This search covers 11 crystals that contain nitrogen. It seeks an elastic constant C11 of 104.1 GPa (tolerance 10.0 GPa) and calculates it with MACE-MPA-0 in MACE for one candidate at a time.

The volume per atom of each candidate, known from earlier calculations:

```
candidate	volume per atom (Å³)
ZrTi2N2O (I4mm)	10.808
TiVMoN3 (P3m1)	9.569
YSc2AlN4 (R3m)	11.507
Ga2PN (P-4m2)	16.096
YSc2In2N5 (R-3m)	12.725
ZrHfNO (R3m)	12.338
Ga3In2N5 (R-3m)	10.981
RbAlCuN2 (P-4m2)	16.938
AlSbAsN (P3m1)	20.353
Ga6AsN5 (P3m1)	13.148
Hf8B3NO4 (R-3m)	12.699
```

Guide for crystals that contain nitrogen, from earlier results: a larger volume per atom mostly comes with a lower elastic constant C11.

1. First: YSc2In2N5, with an elastic constant C11 of 335.6 GPa.
2. Too high, so next is RbAlCuN2, with its larger volume per atom (16.938 Å³). It comes out at 98.5 GPa.

RbAlCuN2 hits the target of 104.1 GPa with 98.5 GPa, after two runs.